The question addressed here is at which pressure the mean nearest-neighbour distance of Si5Ge4Sn (R3m) comes to 2.397 Å, allowing a deviation of 0.002 Å. Calculations with r2SCAN, run in VASP 6.6.1, are used to answer it. Calculations in this data set can be run only at 0, 1, 2 and 4 GPa, and no intermediate settings are available.

A first calculation at 4 GPa returns 2.380 Å.

The result up to here was too low. Given that pressure usually brings the atoms closer together, the appropriate next setting was 2 GPa, and it gave 2.397 Å. As this lies within the tolerance of the target, the search ended at this point.